Finding the strain along [11-20] under uniaxial stress that gives BN (P-6m2) the wanted maximum zone-centre phonon frequency without LO shift

This search looks for the strain along [11-20] under uniaxial stress at which the maximum zone-centre phonon frequency without LO shift of BN (P-6m2) hits 1249 cm⁻¹ to within 2 cm⁻¹, using GFN1-xTB as implemented in tblite. Runs are possible only at -1, -0.5, 0, +0.5 and +1 %.

Our first setting is +1 %. It gives 1242 cm⁻¹.

The first run sat at one end of the available range and came out too low, so only settings on one side remain. The next run uses +0.5 % and gives 1249 cm⁻¹. That meets the target of 1249 cm⁻¹ within the tolerance, so no further runs are needed.